At what biaxial strain in the (0001) plane does CrSe2 (P6_3/mmc) attain a density of 6.36 g/cm³, to within 0.02 g/cm³? Calculations with rev-vdW-DF2 in VASP are used to answer this. Within this study, a crystal can be evaluated at -2, -1, 0, +1 and +2 % only.

At 0 %, the initial calculation yields 6.19 g/cm³.
The result up to this point is too low. Given that stretching a crystal usually lowers its density, the setting -2 % is examined next. It gives 6.37 g/cm³.
This is within the tolerance around the target, and no further runs are needed. The search required two runs in total.